# Volume per atom of ZrGeO4 (I4_1/a) as a function of biaxial strain in the (001) plane

Problem: find the biaxial strain in the (001) plane for which the volume per atom of ZrGeO4 (I4_1/a) equals 10.79 Å³ within a tolerance of 0.03 Å³. Calculations use PBEsol in the unnamed plane-wave code. Consider only 0, +1.5, +3 and +4.5 %, since runs at any other setting are not possible here.

We begin at +1.5 % and obtain 10.58 Å³.

With the value too low, the next setting is chosen on the side indicated by the fact that stretching a crystal usually gives it more volume. This is +4.5 %, and the result is 10.96 Å³.

From the last two runs, a linear estimate gives +3.2 %. The run at the nearest setting, +3 %, yields 10.77 Å³.

The result is within the tolerance of the target value, so no further run is needed. The search took three runs.

All runs are tabulated below in the order performed.

| strain (%) | volume per atom (Å³) |
|---|---|
| 1.5 | 10.58 |
| 4.5 | 10.96 |
| 3 | 10.77 |